I want to find which of 13 crystals that contain chlorine has a maximum zone-centre phonon frequency without LO shift of 292.52 cm⁻¹, within 10.00 cm⁻¹. I calculate the maximum zone-centre phonon frequency without LO shift one candidate at a time with PET-OMat-S in UPET.

The volume per atom of each candidate is known from earlier calculations:

```
candidate   structure  volume per atom (Å³)
Ag3BrCl2        P-6m2                  23.3
ZnHgBiCl         P3m1                  34.1
Mg2NCl           R-3m                  14.3
SrCdPCl          Pmm2                  27.2
Cd2SbCl          P3m1                  34.9
ScV2N2Cl        P-6m2                  12.6
InTlBrCl         P4mm                  31.6
PbClF          P4/nmm                  21.1
Cs2NiBrCl5       I4mm                  32.2
K3NaCuCl6        R-3m                  29.5
CaClF          P4/nmm                  17.7
NaAg3Cl4        P-43m                  28.3
RbCl        rock salt                  37.6
```

The choice is guided by earlier results for crystals that contain chlorine, where a larger volume per atom has mostly come with a lower maximum zone-centre phonon frequency without LO shift. The first candidate is Cd2SbCl, and its maximum zone-centre phonon frequency without LO shift comes out as 166.20 cm⁻¹. To bring the value up I go to a smaller volume per atom: SrCdPCl at 27.2 Å³ gives 291.63 cm⁻¹. So this is the one, found after two runs.